Finding the share of Au replaced by Co that gives Au (fcc) a target volume per atom

The goal is the share of Au replaced by Co that brings the volume per atom of Au (fcc) to 11.1 Å³, within 0.4 Å³. We calculate with PBE in VASP. Runs exist only at the following settings: 0, 25, 50, 75 and 100 %.

A first run at 0 % returns 18.0 Å³. A value that is too high at the outermost setting leaves only one direction open. The search therefore tries 50 % next and obtains 14.6 Å³. The result approaches the target but stops short, so we push on to 75 % and get 12.7 Å³. From a linear estimate through the last two points, the target lies near 96 %. We take 100 %, the nearest setting, and get 10.9 Å³. The result is close enough to the target, and no further run is needed.